# Band gap across crystals of space group P-4m2 that contain nitrogen: finding a crystal with a set value

Problem: which of 10 crystals of space group P-4m2 that contain nitrogen has a band gap of 1.71 eV, within 0.08 eV? The band gap is calculated for one candidate at a time with PBEsol in Quantum ESPRESSO. Structural relaxation was not part of these runs: it had been done before with PBE. The mean atomic mass of each candidate is already known and listed below.

| candidate | mean atomic mass (u) |
|---|---|
| GaAlN2 | 31.2 |
| AlInAs2N4 | 43.5 |
| GaSbN2 | 54.9 |
| ScGaN2 | 35.7 |
| Mn3IrN | 74.2 |
| YGaN2 | 46.7 |
| B2PN | 16.7 |
| ScAlN2 | 25.0 |
| Al2GaInN4 | 36.8 |
| AlInB2N4 | 27.4 |

Earlier results for crystals of space group P-4m2 that contain nitrogen show that those with a higher mean atomic mass mostly have a smaller band gap. This guides the choice of the next candidate.

To start, we take GaAlN2, which gives 2.60 eV.

To bring the value down, YGaN2 is calculated (mean atomic mass 46.7 u, higher): 0.33 eV.

Next, a linear estimate gives a mean atomic mass of about 37.3 u, and Al2GaInN4, with 36.8 u, is the closest candidate left. It gives 1.55 eV.

From a linear estimate, the target corresponds to a mean atomic mass near 35.5 u. The closest remaining crystal is ScGaN2, at 35.7 u, and its result is 1.77 eV.

With this crystal the search ends after four runs.